This section determines the biaxial strain in the (001) plane for which ThPd2Si2 (I4/mmm) has a volume per atom of 17.64 Å³, with a tolerance of 0.02 Å³. The calculations were done with VASP 6.6.1 at the AM05 level. Calculations are available only at the following settings: 0, +0.8, +1.6 and +2.4 %.

A first calculation at +2.4 % yields 17.76 Å³. Stretching a crystal usually gives it more volume, and the value so far is too high. The next run accordingly uses +0.8 % and yields 17.51 Å³. A linear estimate from the last two points puts the target near +1.63 %. The run at +1.6 %, the closest available setting, gives 17.63 Å³. This is within the tolerance, and the search ends.